# Which pressure brings MgZnW2O8 (P2) to the target density?

Here we search for the pressure at which the density of MgZnW2O8 (P2) equals 7.2 g/cm³ to within 0.1 g/cm³, using MACE-MPA-0 in MACE. The settings we can compute are limited to 0, 4, 8 and 12 GPa.

We start at 0 GPa, which gives 7.0 g/cm³.

With the value too low at this point, the physics helps: pressure raises the density. Following that, the next setting is 8 GPa, which gave 7.4 g/cm³.

A linear estimate based on the last two runs gives about 4.0 GPa. The closest available choice is 4 GPa, which yields 7.2 g/cm³.

That is within the tolerance, so the search stops here.